For Ga2TeSeS (Cc) I look for the share of Ga replaced by Al at which the median optical transition energy comes to 5.91 eV, within 0.03 eV, using r2SCAN calculations in VASP. For this question I work with the settings 0, 25, 50, 75 and 100 % only, because those are the ones at which a run can be done.

Starting at 25 %, I find 5.55 eV.

The value is too low. With only one run I cannot yet tell in which direction to move, so I make a second run at 0 %, which gives 5.38 eV.

A straight line through the last two runs reaches the target at about 78 %. The nearest setting available is 75 %, which gives 5.89 eV.

That is within the tolerance, so I stop here.